Exercise: search 13 crystals with the zinc-blende structure for a minimum direct gap of 4.031 eV. The tolerance is 0.200 eV. We calculate one candidate at a time with G0W0@LDA in ABINIT 10.8.3. All crystal structures had been optimized with r2SCAN before the calculations.

We already have the mean atomic mass for each crystal. It is shown in the table.

```
candidate,mean atomic mass (u)
ZnTe,96.49
MgO,20.15
AlAs,50.95
BAs,42.87
SiC,20.05
ZnO,40.69
GeC,42.32
CdS,72.23
SiGe,50.36
AlSb,74.37
AlP,28.98
MgS,28.18
InP,72.90
```

For crystals with the zinc-blende structure, earlier results link the mean atomic mass to the minimum direct gap. A higher mean atomic mass mostly comes with a smaller minimum direct gap. The search follows this trend. Step 1: calculate GeC. The result is 4.316 eV. The result exceeds the target. The next candidate should have a higher mean atomic mass. We take BAs, whose mean atomic mass is 42.87 u, and obtain 4.156 eV. The result agrees with the target 4.031 eV within the tolerance. The search ends with this crystal after two runs.